Question: which of 13 crystals that contain boron has a volume per atom of 16.1 Å³, within 0.3 Å³? The volume per atom is calculated one candidate at a time with PBEsol in GPAW. The table lists the mean atomic mass, known beforehand, for each candidate.

```json
[
  {"candidate": "VGe2B", "structure": "R3m", "mean atomic mass (u)": 51.75},
  {"candidate": "CuAgB2C2", "structure": "P-3m1", "mean atomic mass (u)": 36.18},
  {"candidate": "Hg3Ge3B2C2", "structure": "P-6m2", "mean atomic mass (u)": 86.53},
  {"candidate": "V5PbB2", "structure": "I4/mcm", "mean atomic mass (u)": 60.44},
  {"candidate": "Rb3Ta3B2O12", "structure": "P-62m", "mean atomic mass (u)": 50.64},
  {"candidate": "B4AsN3", "structure": "Pmm2", "mean atomic mass (u)": 20.02},
  {"candidate": "HfB", "structure": "Cmcm", "mean atomic mass (u)": 94.65},
  {"candidate": "W3Mo3B2P2", "structure": "Amm2", "mean atomic mass (u)": 92.29},
  {"candidate": "CrMoB4", "structure": "Immm", "mean atomic mass (u)": 31.86},
  {"candidate": "TaV3B4", "structure": "Cm", "mean atomic mass (u)": 47.13},
  {"candidate": "FePdB2", "structure": "Amm2", "mean atomic mass (u)": 45.97},
  {"candidate": "CoNiB2", "structure": "Pmn2_1", "mean atomic mass (u)": 34.81},
  {"candidate": "In3BAs4", "structure": "P-43m", "mean atomic mass (u)": 81.87}
]
```

Among crystals that contain boron, a higher mean atomic mass has mostly gone with a larger volume per atom in earlier results. The search uses this to pick candidates.

First candidate: Rb3Ta3B2O12, volume per atom 13.4 Å³. Below target. Next is V5PbB2, with a higher mean atomic mass of 60.44 u: 12.7 Å³. The result for V5PbB2 moved away from the target, against the rule of thumb. Mean atomic mass is not all that counts. The search continues. To bring the value up, Hg3Ge3B2C2 is chosen for its higher mean atomic mass (86.53 u). Result: 16.1 Å³. The result is close enough to 16.1 Å³, and the search ends with this crystal.